Aim: find the share of Ni replaced by Pt at which FeNi3 (Cu3Au type) has a density of states near the Fermi level of 1.12 states/eV per atom, within 0.01 states/eV per atom. Method: PBEsol, run in VASP. Calculations are limited to 0, 33.3, 66.7, 83.3 and 100 %.

At 83.3 %, the first calculation gives 1.06 states/eV per atom. Too low. The direction is not yet known, so a second run is made at 66.7 %. It gives 0.97 states/eV per atom. A straight line through the last two runs reaches the target at about 94 %. The nearest available setting, 100 %, gives 1.12 states/eV per atom. That is within the tolerance, so the search ends here.